### A longitudinal speed of sound to order: picking from crystals of two elements

To find which of 15 crystals of two elements reaches a longitudinal speed of sound of 6.59 km/s, to within 0.20 km/s, the candidates go through PBE calculations in VASP one at a time. The following table lists the mean nearest-neighbour distance of the candidates, known from earlier calculations.

```
candidate           mean nearest-neighbour distance (Å)
CaPd (CsCl type)                                 3.0655
LaSe (rock salt)                                 3.0518
GeSn (wurtzite)                                  2.6861
GaP (wurtzite)                                   2.3810
RhRu3 (P-6m2)                                    2.6500
FeSi2 (P4/mmm)                                   2.3489
BeTe (zinc blende)                               2.4543
PrMg3 (Fm-3m)                                    3.2071
YB6 (Pm-3m)                                      1.8270
MgS (zinc blende)                                2.4647
RuSe2 (Pa-3)                                     2.4947
NbP (NiAs type)                                  2.5448
CoTc3 (Cu3Au type)                               2.6647
Ag3Au (Cu3Au type)                               2.9304
WMo (Cmmm)                                       2.7420
```

Among crystals of two elements, a larger mean nearest-neighbour distance has mostly gone with a lower longitudinal speed of sound in earlier results, and the search uses this to pick candidates.

For Ag3Au, the first candidate, the result is 3.40 km/s. Since the result is too low, the search turns to FeSi2, whose mean nearest-neighbour distance is smaller at 2.3489 Å. Its result is 8.38 km/s. If the last two results are joined by a straight line, the target falls at a mean nearest-neighbour distance of roughly 2.5579 Å. Of the remaining crystals, NbP (2.5448 Å) is nearest, and it yields 7.14 km/s. The last two results, taken along a straight line, suggest a mean nearest-neighbour distance of about 2.6317 Å. Among the remaining candidates, RhRu3 with 2.6500 Å lies closest. Its result is 6.53 km/s. This is the crystal the search was looking for, found after four runs.